The question is which biaxial strain in the (010) plane gives SnSiO4 (P2) a density of 4.17 g/cm³, with a tolerance of 0.01 g/cm³. PBEsol calculations in the unnamed plane-wave code settle it. The choice is limited to 0, +0.8, +1.6 and +2.4 %, since calculations are possible at these settings and at no others.

Starting at +0.8 %, the result is 4.14 g/cm³.

It is known that stretching a crystal usually lowers its density. Because the current value is too low, the next run used 0 % and obtained 4.17 g/cm³. That result is within the tolerance, and the search stops after two runs.